Goal: a lattice parameter a of 10.88 Å for CsRbSnI6 (F-43m), within 0.04 Å, by tuning the share of I replaced by Br. Calculations: PBEsol in VASP. I can only run the calculations at 0, 33.3, 66.7, 83.3 and 100 %.

I started at 33.3 % and got 11.29 Å. Too high. With a single point I cannot tell the direction, so I tried 83.3 % as well and got 10.89 Å. That matches 10.88 Å within tolerance. Done.